## In-plane stress of RuGe (P2_13) and the biaxial strain in the (001) plane required for a given value

The task is to find the biaxial strain in the (001) plane at which RuGe (P2_13) has an in-plane stress of 6.09 GPa, to within 0.60 GPa. The answer is sought through PET-OMat-S calculations in UPET. The available runs are limited to the settings -3, -1.5, +1.5 and +3 %.

A first run at -1.5 % gives -3.04 GPa.

Given that more stretching needs more tensile stress, a value that is too low points towards +3 %. The run at that setting gives 6.01 GPa.

That result lies within the tolerance, and the search is complete.